At which pressure does the lattice parameter a of HfTiO4 (P2_1/m) reach 5.33 Å, within 0.01 Å? PBE calculations in VASP answer this. Only 0, 1.5, 3 and 6 GPa are available as settings for the runs.

Starting point: 1.5 GPa, giving 5.31 Å. So far the result is too low, and pressure usually shortens the lattice parameters. The search therefore moves to 0 GPa and obtains 5.33 Å. The result is close enough to 5.33 Å, and the search ends here.